I sought the biaxial strain in the (001) plane at which the density of Cd2Rh (P4/mmm) comes to 8.98 g/cm³ with a tolerance of 0.01 g/cm³, running WC calculations in GPAW 26.7.0 at several settings. Calculations are available only at the following settings: -0.8, 0, +0.8 and +1.6 %.

The run at +0.8 %, with which I began, gives 8.83 g/cm³. The value so far is too low. Since stretching a crystal usually lowers its density, I move to 0 %, which gives 8.91 g/cm³. Drawing a straight line through the two most recent points, I expect the target at about −0.70 %. The nearest setting I can use is −0.8 %, giving 8.98 g/cm³. That is close enough to 8.98 g/cm³, and the search is complete.